**Choice of biaxial strain in its plane for a target electron affinity of Sn2TeS (single layer)**

For Sn2TeS (single layer), the biaxial strain in its plane giving an electron affinity of 3.33 eV (within 0.01 eV) is determined by LAK calculations in VASP 6.6.1. Only the settings 0, +1, +2 and +4 % are accessible to the calculations.

A first run at +4 % gives 3.39 eV.

With the value of the first run too high at the extreme setting, the search can proceed in one direction only. It continues with +2 %, giving 3.33 eV.

The result meets the target of 3.33 eV within tolerance, so the search stops here, after two runs.